For SiC (zinc blende), which strain along [111] under uniaxial stress gives a minimum direct gap of 4.456 eV, within 0.020 eV? We answer this with calculations in GPAW, using PBEsol. The choice of settings is limited to 0, +1.5, +3 and +4.5 %, and no further values can be calculated.

The search starts at +4.5 %. The result there is 4.088 eV.

With the first run already at an end of the range and its value too low, there was just one direction left to go. Moving that way to +3 % gave 4.209 eV.

From the last two runs, a linear estimate places the target near -0.1 %. The run at 0 %, the nearest available, yields 4.444 eV.

That is close enough to the target to count, and the search ends here.